For Al2Cu (I4/mcm), the density should come to 4.36 g/cm³, within 0.01 g/cm³, and the task is to find the biaxial strain in the (100) plane that does this. Calculations are made with EAM in LAMMPS. The setup allows runs at -2.4, -1.2, 0, +1.2 and +2.4 %, with no settings in between or beyond these.

The first run, at 0 %, gives 4.42 g/cm³.

The value so far is too high. Since stretching a crystal usually lowers its density, the next run moves to +2.4 %, which gives 4.30 g/cm³.

Linearly, the last two runs point to about +1.2 %. The run at +1.2 %, as close as the settings allow, gives 4.36 g/cm³.

The target of 4.36 g/cm³ is now met within the tolerance, so the search ends after three runs.